Sifting through crystals that contain cobalt for a given shear modulus

The search here runs through 12 crystals that contain cobalt, looking for a shear modulus of 88.7 GPa within 2.0 GPa. Each candidate is calculated in turn with MACE-MPA-0, using MACE. Each candidate's volume per atom has been calculated before, and the values are listed below.

| candidate | structure | volume per atom (Å³) |
|---|---|---|
| AlCo2Rh | R-3m | 12.52 |
| Mn3Co3Sb2As | P-62m | 14.72 |
| CoCu2Pt | Cmmm | 12.92 |
| CoNi4 | C2/m | 10.95 |
| Al8Co2NiPt | P422 | 14.52 |
| Mg2Co2N | P4/mmm | 12.93 |
| FeCo2Pt | P4/mmm | 12.63 |
| Al7CoW4 | Imm2 | 14.58 |
| TiNbCo4 | F-43m | 12.66 |
| Fe3CoNi6Pt2 | Pm | 12.10 |
| CoNiPtRu | Pmmm | 12.99 |
| CoNi3Rh | Imm2 | 11.76 |

A useful pattern holds for crystals that contain cobalt in earlier results: a larger volume per atom mostly comes with a lower shear modulus.

The first candidate is Al8Co2NiPt, and its shear modulus comes out as 50.7 GPa. To bring the value up, a crystal with a smaller volume per atom is chosen: Mg2Co2N, at 12.93 Å³. It gives 44.6 GPa. The result for Mg2Co2N moved away from the target, against the rule of thumb, so volume per atom is not all that counts. The search goes on. Since the value is below the target, CoNi4 follows, its volume per atom of 10.95 Å³ being smaller. It returns 103.2 GPa. By a linear estimate from the last two results, the target lies near a volume per atom of 11.44 Å³. The closest remaining candidate is CoNi3Rh, at 11.76 Å³, which yields 102.2 GPa. Too high, then. Next is AlCo2Rh, whose volume per atom of 12.52 Å³ is larger, and it yields 85.3 GPa. Below the target, then. Next in line is Fe3CoNi6Pt2, chosen for its smaller volume per atom of 12.10 Å³, and it gives 88.1 GPa. This crystal fits, and the search ends here.